I am searching for the biaxial strain in the (001) plane that brings the strain normal to the plane of HfTi3N2 (Pmn2_1) to -1.0 %, within 0.3 %. Each run is a PET-OMAD-S calculation in UPET. The settings open to me are -2.4, -1.2, +1.2 and +2.4 %, and nothing else.

At +2.4 % the result is -2.6 %.

The current value is too low, and a crystal that is stretched in a plane usually gets thinner across it. That points me to +1.2 %, which came out at -0.9 %.

That matches -1.0 % within tolerance. Done.